Among 10 crystals of space group F-43m, I searched for a maximum zone-centre phonon frequency without LO shift of 221.3 cm⁻¹ within 4.0 cm⁻¹, running EAM in LAMMPS for one candidate at a time. Known beforehand for each candidate is its mean atomic mass:

```
candidate  mean atomic mass (u)
ZrPd5                    103.89
AlCu2Mo                   62.51
TiCu4Pt                   82.86
TaAlCuPt                 116.64
AlNiWMo                   91.37
TiPd5                     96.66
FePd2Pt                  115.94
TiPt4Mo                  154.02
AlCuWMo                   92.58
NiCu2Pt                   95.22
```

The choice is guided by earlier results for crystals of space group F-43m, where a higher mean atomic mass mostly came with a lower maximum zone-centre phonon frequency without LO shift.

1. First candidate: NiCu2Pt, with a maximum zone-centre phonon frequency without LO shift of 240.2 cm⁻¹.
2. Too high. Moving to a higher mean atomic mass, I ran ZrPd5 (mean atomic mass 103.89 u) and got 307.5 cm⁻¹.
3. For ZrPd5 the value moved away from the target. The tendency with mean atomic mass does not hold here. Since the value is too high, a higher mean atomic mass is needed. TiPt4Mo, with 154.02 u, gives 219.4 cm⁻¹.

That is close enough to 221.3 cm⁻¹ to be within the tolerance, so this crystal is the one sought.